We want the strain along [111] under uniaxial stress that brings the maximum zone-centre phonon frequency without LO shift of InP (zinc blende) to 298.9 cm⁻¹. A deviation of up to 0.5 cm⁻¹ is accepted. The runs use PBEsol, in GPAW. The available settings are -2, -1, 0, +1 and +2 %. No others can be run.

Run one, at −2 %, returns 304.9 cm⁻¹. The first setting was the outermost one available. Its value was too high. So the remaining choices all lie on one side. We try 0 % next and obtain 298.6 cm⁻¹. That is close enough to 298.9 cm⁻¹. The search stops after two runs. If the runs are interpolated, exactly 298.9 cm⁻¹ falls at about −0.10 %.